The strain along [11-20] under uniaxial stress that brings WSeS (P-3m1) to the wanted uniaxial stress

At what strain along [11-20] under uniaxial stress does WSeS (P-3m1) reach a uniaxial stress of −3.57 GPa, to within 0.30 GPa? I run PBE+D3(BJ) calculations in VASP to answer that. I can run the calculations at -1.5, -0.75, +0.75 and +1.5 % and at no other settings.

I start at +1.5 % and get 3.09 GPa. So far the value comes out too high. I choose −0.75 % next because more stretching needs more tensile stress, and it gives −1.62 GPa.

From the last two runs, a linear estimate gives about −1.68 %. The nearest available setting is −1.5 %, and there I get −3.40 GPa. This lies within the tolerance, so I stop the search.

For reference, this table collects every run from the text above, in the order in which I ran them.

<table>
<tr><th>strain (%)</th><th>uniaxial stress (GPa)</th></tr>
<tr><td>1.5</td><td>3.09</td></tr>
<tr><td>−0.75</td><td>−1.62</td></tr>
<tr><td>−1.5</td><td>−3.40</td></tr>
</table>